# A target estimated Vickers hardness among crystals of four elements

The aim is to find, among 12 crystals of four elements, one with an estimated Vickers hardness of 6.0 GPa, within 0.1 GPa. Candidates are calculated one by one with PET-OMAD-S in UPET.

Below is the formation energy for each candidate, as found in earlier calculations.

| candidate | structure | formation energy (eV/atom) |
|---|---|---|
| AlGaAsP | I2_12_12_1 | -0.42 |
| AlGaIn4As6 | Cm | -0.25 |
| In6Sb3As2P | P31m | -0.10 |
| AlIn2Sb2P | P3m1 | -0.10 |
| Ga3InAs2P2 | Pm | -0.29 |
| B5SbAsP3 | R3m | -0.11 |
| GaInAsN | R3m | 0.16 |
| AlGaInAs3 | P3m1 | -0.29 |
| Al7InSb7As | Cm | -0.14 |
| In4As2PN | Cm | -0.03 |
| Al2InSbAs2 | P3m1 | -0.22 |
| In6SbAs4P | P3m1 | -0.16 |

Among crystals of four elements, a higher formation energy has mostly gone with a lower estimated Vickers hardness in earlier results. The choice follows this trend.

Starting with Ga3InAs2P2 gives 5.5 GPa. Too low. Next comes AlGaAsP, with a lower formation energy of -0.42 eV/atom. Result: 6.0 GPa. This crystal meets the target of 6.0 GPa, and the search ends after two runs.